This section determines the pressure that gives Mg2Pb (antifluorite) a density of 5.73 g/cm³, within 0.03 g/cm³, from r2SCAN+SOC calculations in VASP. The available settings are limited to 0, 1.5, 3 and 4.5 GPa.

We start at 0 GPa and obtain 5.37 g/cm³. So far the result is too low. From physics, pressure raises the density. This points to 3 GPa, and the run gives 5.72 g/cm³. The result meets the target of 5.73 g/cm³ within the tolerance, so the search stops after two runs.